For GePbCO6 (P2), the aim is to find the pressure at which the band gap comes to 2.17 eV within 0.01 eV. Calculations with mBJ, carried out in VASP, settle the matter. All structures had first been relaxed with PBE, and the present calculations were carried out on these relaxed structures. The search is confined to the settings 0, 2.5, 5 and 7.5 GPa, since these are the only ones at which a run can be made.

We begin at 2.5 GPa, where the calculation gives 2.32 eV. This is too high, and since a single run does not show which way to go, a second run is made at 0 GPa. It gives 2.34 eV. Going the other way, since the last step led away from the target, we try 5 GPa and obtain 2.27 eV. Moving on in the same direction, as the last step did not go far enough, we reach 7.5 GPa, where the calculation gives 2.17 eV. The value is within the tolerance, so the search stops at this point.